We searched for the biaxial strain in the (0001) plane that brings the density of Co2Ir (CdI2 type) to 13.30 g/cm³ within 0.03 g/cm³, using SevenNet-l3i5 in SevenNet. We can run at -1, 0, +1 and +2 % and at no other setting.

The first run, at 0 %, gives 13.75 g/cm³. The current value is too high. Stretching a crystal usually lowers its density, so +1 % is the next choice, and it gives 13.52 g/cm³. A straight line through the last two runs reaches the target near +2.0 %. The nearest available setting, +2 %, gives 13.30 g/cm³. The target, 13.30 g/cm³, is met within tolerance, and the search ends.